We look for the pressure that gives LiBr (rock salt) a transverse speed of sound of 3.08 km/s, to within 0.04 km/s, using PBEsol in VASP. The setup allows runs at 0, 5, 10 and 15 GPa and at no other settings.

We start at 0 GPa and get 2.29 km/s. The value from the first run, at an end of the range, is too low. The search therefore continues on the remaining side with 10 GPa, and the result is 2.91 km/s. A straight line through the last two runs reaches the target at about 12.7 GPa. The nearest available setting is 15 GPa, and it gives 3.10 km/s. This is within the tolerance, so the search stops here.